### Control of the minimum direct gap of BaSnO3 (cubic perovskite) by the strain along [111] under uniaxial stress

The minimum direct gap of BaSnO3 (cubic perovskite) should reach 1.285 eV, within 0.001 eV. The strain along [111] under uniaxial stress needed for this is found from PBEsol calculations in Quantum ESPRESSO. Calculations are available only at the following settings: -1, -0.5, 0, +0.5 and +1 %.

The first run, at +1 %, gives 1.186 eV. Since the first run sat at the edge of the available settings and fell short, the next run uses 0 % from the remaining side. The result is 1.277 eV. The direction was right and the distance too short. At -0.5 %, the value is 1.282 eV. The last two runs, joined by a straight line, meet the target at about -0.80 %. The run at -1 %, the nearest available, gives 1.284 eV. The value falls inside the tolerance around the target, 1.285 eV, and the search ends.